### Step by step: reaching a chosen volume per atom in BaHgO2 (R-3m) by changing the strain along [1-100] under uniaxial stress

Our question is simple to state: what strain along [1-100] under uniaxial stress brings the volume per atom of BaHgO2 (R-3m) to 24.03 Å³, to within 0.01 Å³? Calculations with PET-MAD-S 1.6 in UPET will tell us. Runs are available at 0, +0.8, +1.6 and +2.4 % and at no other settings.

A first calculation at 0 % yields 23.85 Å³. A value that is too low can be corrected with some basic physics: stretching a crystal usually gives it more volume. So we move to +1.6 %. This gives 24.03 Å³. This is within the tolerance of the target, so the search ends here after two runs.